Calculations with PET-OMAD-S in UPET 0.3.1 are used to find the biaxial strain in the (100) plane at which the volume per atom of Ba2HfTiO6 (P4/mmm) is 13.41 Å³, within 0.03 Å³. Within the present scheme, calculations are possible exclusively at -1.6, -0.8, 0, +0.8 and +1.6 %.

Starting at −1.6 %, the calculation returns 13.13 Å³.
The current value is too low. It is known that stretching a crystal usually gives it more volume. The search therefore moves to −0.8 %, which yields 13.27 Å³.
A straight line through the last two runs reaches the target at about 0.00 %. The nearest available setting, 0 %, gives 13.42 Å³.
The target, 13.41 Å³, is thus reached within the tolerance after three runs.